Search for the biaxial strain in the (001) plane that gives Li6BrClO2 (P4/mmm) a target density

At which biaxial strain in the (001) plane does the density of Li6BrClO2 (P4/mmm) come to 2.71 g/cm³, within 0.01 g/cm³? Calculations with r2SCAN, run in the unnamed plane-wave code, are used to answer this. Calculations are possible at -2, -1, 0, +1 and +2 % and at no other setting.

The search begins at +1 %, which gives 2.61 g/cm³.
The value so far is too low. Since stretching a crystal usually lowers its density, 0 % was run next. It gave 2.64 g/cm³.
A straight line through the last two runs reaches the target at about -2.3 %. The nearest available setting, -2 %, gives 2.71 g/cm³.
The target is reached within the tolerance, and the search is stopped.